The aim is to find which of 10 crystals that contain aluminium has a Young's modulus of 313.3 GPa, within 7.0 GPa. The Young's modulus is calculated for one candidate at a time with r2SCAN in the unnamed code. For each candidate, the formation energy from earlier calculations is given below.

```
candidate            formation energy (eV/atom)
NbAl5Pt2 (I4/mmm)                       -0.6892
TiAlCuW (F-43m)                          0.0837
BaTaAlPbO6 (F-43m)                      -2.8631
AlGa2Cd3Bi3Te3 (Cm)                     -0.2722
Al4NiRu3 (Im-3m)                        -0.7576
Al2Ru (Pnma)                            -0.6770
TaAlCoRu (P4mm)                         -0.4816
TiAl2Mo3C2 (P3m1)                       -0.4030
AlCu2Pt (I-4m2)                         -0.5103
AlGa3B2P6 (Cm)                          -0.3651
```

The candidates are crystals that contain aluminium. For such crystals that contain aluminium, earlier results link a higher formation energy with a lower Young's modulus in most cases. The choice relies on this link.

The search starts with TaAlCoRu, which gives 265.5 GPa. Below target. Next is Al4NiRu3, chosen for its lower formation energy (-0.7576 eV/atom), with the result 309.9 GPa. This is within the tolerance. The search ends after two runs with this crystal.